# The mean nearest-neighbour distance across crystals of space group R-3m: locating a target value

Which of 11 crystals of space group R-3m has a mean nearest-neighbour distance of 3.00 Å (tolerance 0.04 Å)? Candidates are evaluated sequentially with PBE in VASP. Prior values of mean atomic mass for every candidate are given in the table below.

```
candidate    mean atomic mass (u)
NaTiS2                       33.7
SiC                          20.0
Ag2IF                        90.4
BaCaS2                       60.4
Sn2TeS                       99.3
Cs4NbBiCl12                  69.9
HfNb                        135.7
TiNb4C2N3                    48.6
Fe3Ni2                       57.0
LaScH6                       23.7
YSc2In2N5                    47.8
```

Previous results for crystals of space group R-3m establish a tendency for the mean nearest-neighbour distance to be larger where the mean atomic mass is higher. The search makes use of this. For NaTiS2, the first candidate, the calculated mean nearest-neighbour distance is 2.58 Å. The result is too low. Next is a crystal with a higher mean atomic mass: Cs4NbBiCl12, with 69.9 u. It gives 2.77 Å. The last value lies below the target. Moving to a higher mean atomic mass, Sn2TeS (99.3 u) is calculated, and 3.01 Å is obtained. This crystal is therefore identified as the one sought, and no further candidates are examined.